We search 11 films that contain sulfur for an ionisation energy of 6.064 eV, within 0.050 eV, with one HISS calculation in the unnamed code per candidate. Structural relaxation was carried out beforehand with HSE06. Values of band gap for all candidates, taken from earlier calculations, are as follows.

| candidate | crystal structure | film | band gap (eV) |
|---|---|---|---|
| CdHg2Se2S(100) | Cmc2_1 | 6.4 Å | 2.63 |
| GaAg2BS4(100) | I-4 | 8.2 Å | 3.15 |
| SrS3(100) | Aea2 | 10.1 Å | 2.58 |
| Bi2SO2(001) | Pnnm | 9.5 Å | 1.58 |
| Cu2SiS3(110) | Cmc2_1 | 5.4 Å | 2.53 |
| Zn2Cd2SeS3(11-20) | R3m | 6.0 Å | 3.27 |
| BeAg2SnS4(100) | I-4 | 11.3 Å | 2.92 |
| Cd2SeS(110) | I-42d | 8.4 Å | 2.81 |
| InAg2BS4(100) | I-4 | 8.3 Å | 2.61 |
| Ag2GeTeS2(100) | Imm2 | 6.2 Å | 1.69 |
| Sc2TeS2(010) | Immm | 10.1 Å | 2.51 |

Since earlier results for films that contain sulfur show that a larger band gap mostly goes with a higher ionisation energy, the choice follows this trend.

1. For the first candidate, Sc2TeS2(010), the ionisation energy is 6.260 eV.
2. This is too high, so a crystal with a smaller band gap follows: Ag2GeTeS2(100) (1.69 eV), which gives 6.080 eV.

This is the crystal sought, and the search ends.